**Selecting from crystals that contain zinc by formation energy**

Which of 13 crystals that contain zinc has a formation energy of -1.60 eV/atom, within 0.09 eV/atom? The formation energy is calculated for one candidate at a time with SevenNet-l3i5+D3(BJ) in SevenNet.

As a starting point, the table below gives the mean nearest-neighbour distance of each candidate, taken from earlier calculations.

| candidate | structure | mean nearest-neighbour distance (Å) |
|---|---|---|
| LaScZnO4 | I4mm | 1.9799 |
| Mg3Ti2ZnSi2O12 | P1 | 1.7820 |
| MgZnSe2 | R3m | 2.4787 |
| Mg5ZnHg4Te6S4 | Pm | 2.6272 |
| ZnCdSeS | R3m | 2.4528 |
| Zn2AlIn3O8 | R-3m | 2.0194 |
| ZnSnO2 | P4mm | 2.0783 |
| MgZn3S4 | Pmc2_1 | 2.3421 |
| Mg3ZnSi2Ge2O12 | P1 | 1.7567 |
| HfZn2GeO6 | R3 | 1.9494 |
| ZnGeN2 | R3m | 1.8799 |
| ZnHg5S6 | Pm | 2.4800 |
| Zn2CdO3 | Imm2 | 2.0227 |

In crystals that contain zinc, as earlier results show, those with a larger mean nearest-neighbour distance mostly also have a higher formation energy. The search is directed accordingly.

Starting with Mg5ZnHg4Te6S4, we obtain a formation energy of -0.57 eV/atom. With the result above the target, we continue with MgZn3S4, whose mean nearest-neighbour distance is smaller at 2.3421 Å. It gives -1.02 eV/atom. A straight line through the last two results puts the target at a mean nearest-neighbour distance of about 1.9746 Å. Of the crystals left, LaScZnO4 comes nearest, with 1.9799 Å, and gives -2.64 eV/atom. Since the result is too low, the next candidate should have a larger mean nearest-neighbour distance. We choose ZnSnO2, with 2.0783 Å, and obtain -1.17 eV/atom. The last two results define a straight line that reaches the target at a mean nearest-neighbour distance of about 2.0495 Å. The nearest candidate still available is Zn2CdO3, with 2.0227 Å, and its result is -1.29 eV/atom. The value exceeds the target, so we turn to a smaller mean nearest-neighbour distance and calculate Zn2AlIn3O8 (2.0194 Å), which yields -1.81 eV/atom. The search ends here without a match for the target of -1.60 eV/atom. The results obtained so far, read alongside the guiding rule, indicate that the wanted crystal should have a mean nearest-neighbour distance between 2.0194 Å and 2.0227 Å. No candidate that remains untried has a mean nearest-neighbour distance in this interval. Of the crystals computed, Zn2AlIn3O8 came closest, with a value of -1.81 eV/atom.